Target: a volume per atom of 14.770 Å³ for ZrTi3Si8 (Amm2), within 0.010 Å³. The strain along [100] under uniaxial stress is varied. Runs use PET-MAD-S 1.6 in UPET. Runs are available only at -1.5, -0.75, 0, +0.75 and +1.5 %.

The first run is at 0 %. It gives 14.799 Å³. Current value: too high. It is known that stretching a crystal usually gives it more volume. That points to -1.5 %, which gives 14.699 Å³. A linear estimate from the last two runs puts the target at about -0.44 %. The next run is at -0.75 %, the nearest setting. Result: 14.748 Å³. Neither -0.75 % nor 0 % gives a result within the tolerance, though 14.770 Å³ lies between the two. The best available is -0.75 %, which gives 14.748 Å³. Interpolating linearly gives about -0.43 % for the target.